The biaxial strain in the (001) plane is sought at which the density of AlTlNi6N2 (P4/mmm) comes to 9.074 g/cm³ (tolerance 0.010 g/cm³). Method: r2SCAN in the unnamed code. The search is restricted to the settings 0, +0.75, +1.5 and +2.25 %.

First, at 0 %, the result is 9.211 g/cm³. Because stretching a crystal usually lowers its density, a value that is too high calls for +0.75 %. Result: 9.142 g/cm³. The last two runs, joined by a straight line, point to about +1.49 %. At +1.5 %, the closest available, the result is 9.070 g/cm³. The answer is +1.5 %, where the value is 9.070 g/cm³, found in three runs.